### Search over pressure for a target lattice parameter c in AlB2N3 (C2/m)

Using rev-vdW-DF2 in VASP, the pressure is varied until the lattice parameter c of AlB2N3 (C2/m) lies within 0.0100 Å of 8.0422 Å. Only the settings 0, 0.5, 1, 1.5 and 2 GPa were available for the runs.

At 0 GPa, the first run yields 8.1098 Å. So far the result is too high, and because pressure usually shortens the lattice parameters, the search moves to 1 GPa. There the calculation gives 7.9857 Å. Linear estimation from the last two runs gives about 0.54 GPa. At 0.5 GPa, the closest setting available, the result is 8.0428 Å. Here the target of 8.0422 Å is met within the tolerance, after three runs in total.

Below, the runs are collected in the order in which they were performed.

| pressure (GPa) | c (Å) |
|---|---|
| 0 | 8.1098 |
| 1 | 7.9857 |
| 0.5 | 8.0428 |